Goal: a band gap of 1.56 eV, within 0.03 eV, among 9 crystals that contain chlorine. The band gap comes from PBEsol+D3 calculations in PySCF, one candidate at a time. The structures used here come from earlier relaxations with PBE.

For all candidates the mean atomic mass is known in advance:

| candidate | mean atomic mass (u) |
|---|---|
| Cd3HgSb4S8Cl4 (Pm) | 71.2 |
| ZnPbCl6 (R-3) | 60.7 |
| HgSbS2Cl (Pnma) | 84.4 |
| CdHg3Sb4S8Cl4 (Pm) | 80.0 |
| ZnSiCl6 (R-3) | 38.3 |
| ZnGeCl6 (R-3) | 43.8 |
| ZnSnCl6 (R-3) | 49.6 |
| CdHgSb2S4Cl2 (Pmn2_1) | 75.6 |
| CdSbS2Cl (Pnma) | 66.7 |

Earlier results for crystals that contain chlorine show that those with a higher mean atomic mass mostly have a smaller band gap. This guides the choice of the next candidate. Starting with HgSbS2Cl, the band gap is 0.91 eV. That is too low, so the next candidate should have a lower mean atomic mass: ZnSnCl6, with 49.6 u. It gives 1.55 eV. This is the crystal that was looked for, so the search ends here.